Which of the crystals of four elements has the wanted transverse speed of sound

The question is which of 12 crystals of four elements reaches a transverse speed of sound of 2.163 km/s within 0.100 km/s. Each candidate gets its own HISS calculation in the unnamed plane-wave code.

From earlier calculations I already have the mean nearest-neighbour distance for every candidate, listed below.

| candidate | structure | mean nearest-neighbour distance (Å) |
|---|---|---|
| Mg2GaAgTe4 | I-42m | 2.685 |
| HfZn2SiO6 | R3 | 1.850 |
| Ca2SiGeO6 | Fm-3m | 1.940 |
| Zn2SiSnO6 | R3 | 1.849 |
| LuScV2O8 | I-4m2 | 1.768 |
| SiGeSn2O8 | I-4m2 | 1.736 |
| Ti4Ni3PtGe4 | P-43m | 2.439 |
| Zn2AlAuTe4 | I-42m | 2.640 |
| Zn2AlAgTe4 | I-42m | 2.646 |
| MgAg2SiSe4 | I-42m | 2.410 |
| MgCu2SiSe4 | I-42m | 2.355 |
| GdYSc2O6 | Pmn2_1 | 2.115 |

In earlier results for crystals of four elements, the mean nearest-neighbour distance and the transverse speed of sound mostly move in opposite directions, with a larger mean nearest-neighbour distance usually meaning a lower transverse speed of sound. This guides my choice. For Zn2SiSnO6, the first candidate, I get 4.335 km/s. To bring the value down I go to a larger mean nearest-neighbour distance: Ti4Ni3PtGe4 at 2.439 Å gives 3.429 km/s. Too high, so I move to a larger mean nearest-neighbour distance and pick Mg2GaAgTe4 (2.685 Å). The result is 1.828 km/s. Drawing a straight line through the two most recent results, the target corresponds to a mean nearest-neighbour distance of roughly 2.634 Å. Of the candidates left, Zn2AlAuTe4 (2.640 Å) is nearest, and its result is 2.022 km/s. I am closing this search without a match. From the results so far and the rule that guided the search, the crystal I am looking for should have a mean nearest-neighbour distance between 2.439 Å and 2.640 Å, but none of the untried candidates falls in that range. The closest result was that of Zn2AlAuTe4, at 2.022 km/s.